### Searching among films with (0001) faces for a given ionisation energy

Among 8 films with (0001) faces, the aim was to find one with an ionisation energy of 6.597 eV, within 0.100 eV. Each candidate was calculated separately with PBE in Quantum ESPRESSO 7.5. The crystal structures used here had been relaxed beforehand with PBEsol.

The table below lists the band gap of each candidate, taken from earlier calculations.

| candidate | crystal structure | film | band gap (eV) |
|---|---|---|---|
| Ga2O3(0001) | R-3c | 9.0 Å | 2.94 |
| CO2(0001) | P3_221 | 7.7 Å | 5.36 |
| Y2Al8O15(0001) | – | 11 Å, Y at the surface | 0.53 |
| La2O3(0001) | P-3m1 | 6.0 Å | 3.89 |
| ScGa3O6(0001) | – | 9 Å, Sc at the surface | 2.45 |
| Si3N4(0001) | P6_3/m | 5.8 Å | 2.31 |
| Te(0001) | P3_221 | 11.9 Å | 0.23 |
| SnO2(0001) | P3_121 | 8.3 Å | 1.87 |

Among films with (0001) faces, a larger band gap had mostly come with a higher ionisation energy in earlier results, so this trend was followed when picking candidates.

I started with ScGa3O6(0001), which gave 3.839 eV.

Because the result was too low, the search turned to a larger band gap. CO2(0001), with a band gap of 5.36 eV, gave 9.209 eV.

From a straight line through the last two results, the target corresponded to a band gap of about 3.94 eV. Among the candidates left, La2O3(0001) was nearest at 3.89 eV. Its result was 5.543 eV.

In total, three runs were made. Judging from the results and the rule used for the search, the band gap of the wanted crystal was expected to lie between 3.89 eV and 5.36 eV. None of the remaining candidates had a band gap in this range, so the search ended there. The closest value had been 5.543 eV, obtained for La2O3(0001).